In search of the right strain along [11-20] under uniaxial stress: the minimum direct gap of Al3GaO6 (R-3)

At which strain along [11-20] under uniaxial stress does the minimum direct gap of Al3GaO6 (R-3) reach 4.569 eV, within 0.010 eV? Calculations with PBE in Quantum ESPRESSO are used to answer this question. Within this study, a crystal can be computed at -1, 0, +1 and +2 % only.

The search begins at 0 %, where the result is 4.649 eV. Too high, then, though one run cannot tell which way to adjust. A second run at +1 % produces 4.569 eV. With this result inside the tolerance, the search is complete after two runs.